The target is a band gap of 3.522 eV for SiS2 (I-42d), within 0.001 eV. The corresponding thickness of a film with (110) faces is located by a sequence of HSE06 calculations in VASP 6.6.1. The crystal structures used here had previously been relaxed with PBE. Within the present scheme, calculations are possible exclusively at 7.6, 9.5, 11.4 and 13.4 Å.

The initial run is made at 7.6 Å and yields 3.392 eV. The search began at an extreme of the available settings. The value obtained there was too low, which leaves only settings on one side. Of these, 9.5 Å is taken next and gives 3.505 eV.

The value moved towards the target but not far enough. Continuing in the same direction, the run at 11.4 Å gives 3.521 eV. This value meets the target of 3.522 eV within the tolerance, and no further run is needed.